Target: an elastic constant C13 of 66.6 GPa, within 3.0 GPa, among 9 crystals of space group R3c. Calculations run one candidate at a time, with PBEsol in the unnamed plane-wave code.

Earlier calculations give the formation energy of every candidate:

```
candidate,formation energy (eV/atom)
MgSiO3,-2.72
NaBiO3,-1.15
Li3BiTe3,-0.65
InBiS3,-0.47
ScGaO3,-2.74
ScInO3,-2.59
RuSbO3,-0.95
MgHfO3,-3.21
ScAlO3,-3.32
```

Guide for the choice: in earlier results for crystals of space group R3c, formation energy and elastic constant C13 mostly move in opposite directions, a higher formation energy with a lower elastic constant C13.

Starting with Li3BiTe3: 10.8 GPa.

That is below the target, so the next candidate should have a lower formation energy: MgSiO3, whose formation energy is -2.72 eV/atom. It gives 115.3 GPa.

That is too high, so the next candidate should have a higher formation energy: NaBiO3, with -1.15 eV/atom, which gives 67.7 GPa.

Close enough to 66.6 GPa, so this crystal is the one looked for.